We want to find the biaxial strain in the (0001) plane at which Cd5Te4Se (R3m) has a volume per atom of 32.46 Å³, give or take 0.06 Å³. To do so, we run calculations with bond-order in LAMMPS 22 Jul 2025. Only the following settings can be computed: -1.6, -0.8, 0, +0.8 and +1.6 %.

A first calculation at 0 % yields 32.66 Å³.
It is known that stretching a crystal usually gives it more volume. Because the result obtained so far is too high, the next run uses -1.6 %, and it yields 32.02 Å³.
Drawing a straight line through the two most recent results points to about -0.50 %. We take the closest setting, -0.8 %, and get 32.34 Å³.
Two adjacent settings, -0.8 % and 0 %, produce results on opposite sides of 32.46 Å³, but both are too far from it to count. The search therefore finds no suitable setting. The closest result belongs to -0.8 %, at 32.34 Å³, and linear interpolation between the two puts the target near -0.50 %.